Screening crystals of space group Cm by band gap

Among 11 crystals of space group Cm, we look for one with a band gap of 0.960 eV, to within 0.100 eV. Each candidate is calculated in turn with rVV10, using VASP. For the structures themselves we relied on a previous relaxation with PBE.

We already know the mean atomic mass of all candidates, as follows.

<table>
<tr><th>candidate</th><th>mean atomic mass (u)</th></tr>
<tr><td>Ge2Sb2S5</td><td>61.01</td></tr>
<tr><td>Mg2ZnCdO4</td><td>36.30</td></tr>
<tr><td>ScAl2GaIn2N6</td><td>40.19</td></tr>
<tr><td>Al3InO6</td><td>29.18</td></tr>
<tr><td>Ge2Sb2Te5</td><td>114.09</td></tr>
<tr><td>Ti7NiSi8</td><td>38.65</td></tr>
<tr><td>SiGe3</td><td>61.49</td></tr>
<tr><td>ZnCdGe2O4</td><td>48.38</td></tr>
<tr><td>AlGa3O6</td><td>33.21</td></tr>
<tr><td>Sc2AlGaIn2N6</td><td>41.69</td></tr>
<tr><td>ZrTi3O8</td><td>30.23</td></tr>
</table>

In earlier results for crystals of space group Cm, the mean atomic mass and the band gap mostly move in opposite directions: a higher mean atomic mass tends to come with a smaller band gap. This informs which candidate we take. The first candidate is Al3InO6, and its band gap comes out as 2.989 eV. The result exceeds the target. Next comes SiGe3, with a higher mean atomic mass of 61.49 u, and it gives 0.222 eV. The straight line through the two most recent results meets the target at a mean atomic mass near 52.87 u. So ZnCdGe2O4 is next, at 48.38 u, and it gives 0.969 eV. This crystal satisfies the requirement, and we can stop after three runs.